## Reaching a target volume per atom in ScNi5 (P6/mmm) by varying the strain along [0001] under uniaxial stress

Which strain along [0001] under uniaxial stress gives ScNi5 (P6/mmm) a volume per atom of 12.674 Å³, within 0.007 Å³? We find out by calculation with PET-OMat-S in UPET 0.3.1. Runs are available only at -2.4, -1.6, -0.8 and 0 %.

The search starts at 0 %, which gives 12.771 Å³. So far the value is too high. We know that stretching a crystal usually gives it more volume. The search therefore moves to −1.6 %. The result is 12.677 Å³. The target is reached at −1.6 %, with 12.677 Å³. This took two runs.